Search among 11 crystals that contain gallium for a cohesive energy of 2.75 eV/atom, within 0.08 eV/atom. Each candidate is calculated separately with RPA@HF, using VASP. The crystal structures had been relaxed with r2SCAN beforehand. The candidates, with their known mean atomic mass:

| candidate | structure | mean atomic mass (u) |
|---|---|---|
| GaAlN2 | Pmc2_1 | 31.18 |
| GaN | wurtzite | 41.87 |
| Li3Al2GaO6 | Cm | 20.04 |
| GaAgO2 | R-3m | 52.40 |
| AgGaS2 | P3m1 | 60.43 |
| GaAgSe2 | P-4m2 | 83.88 |
| GaAs | zinc blende | 72.32 |
| GaAs | wurtzite | 72.32 |
| GaAlN2 | P3m1 | 31.18 |
| GaSb | zinc blende | 95.74 |
| GaN | zinc blende | 41.87 |

Within crystals that contain gallium, earlier results show that candidates with a higher mean atomic mass mostly have a lower cohesive energy. The next candidate is chosen accordingly. GaAlN2 (Pmc2_1) is calculated first and gives 4.80 eV/atom. Too high. Next is a crystal with a higher mean atomic mass, namely GaSb (95.74 u), which gives 2.70 eV/atom. The tolerance is met, and the search ends with this crystal.